Calculations with PBEsol in the unnamed plane-wave code are used to establish the pressure that gives Zn (hcp) a change in volume per atom of −4.901 %, to within 0.500 %. The available settings are restricted to 5, 10, 15 and 20 GPa.

The first run, at 15 GPa, gives −11.719 %.

The value is below the target, and the direction of change is not yet known, so 20 GPa is tried next. It gives −15.110 %.

A linear estimate from the last two results places the target near 4.9 GPa. The closest setting available is 5 GPa, which yields −4.843 %.

The target of −4.901 % is thus reached within the tolerance, and the search ends here.